Target: a mean nearest-neighbour distance of 1.932 Å, within 0.040 Å, among 11 crystals of three elements. Calculations run one candidate at a time, with LDA in GPAW. The mean atomic mass is already known for every candidate and is listed below.

```
candidate  structure  mean atomic mass (u)
LaAgPb2       P4/nmm                165.29
ZrNbO4         P-4m2                 41.35
CuPtSn2        P-3m1                124.01
LiGaS2         I-42d                 35.20
YTaO4          P-4m2                 55.64
TiAl2B6         R-3m                 18.52
Zr2InAg         P4mm                101.28
MgZn2O3         Imm2                 33.84
Na3InO2         Pmmm                 35.96
CaPd2As2      I4/mmm                 80.55
SiGe2C         P-4m2                 46.34
```

Among crystals of three elements, a higher mean atomic mass has mostly gone with a larger mean nearest-neighbour distance in earlier results, so that guides which candidate to try.

1. The search begins with CuPtSn2, whose mean nearest-neighbour distance is 2.635 Å.
2. Since the value is too high, SiGe2C is tried next for its lower mean atomic mass of 46.34 u. It gives 2.129 Å.
3. That is too high, so the next candidate should have a lower mean atomic mass: MgZn2O3, with 33.84 u, which gives 1.939 Å.

This is the crystal sought, and the search ends.